Finding the biaxial strain in the (010) plane that gives LaYTa2O8 (P2) a chosen strain normal to the plane

I tried to determine the biaxial strain in the (010) plane at which LaYTa2O8 (P2) reaches a strain normal to the plane of -1.09 %, allowing a deviation of 0.20 %. All runs were done with MACE-MPA-0 in MACE. Only -2, -1, +1 and +2 % could be used as settings in my runs.

At -1 %, where I began, the value came out as 1.15 %.
The value so far was too high. Since a crystal that is stretched in a plane usually gets thinner across it, I moved to +1 %, which gave -1.21 %.
Since this lies within the tolerance, I took it as the final result and stopped.
From an interpolation between the runs, -1.09 % itself would be reached at about +0.90 %.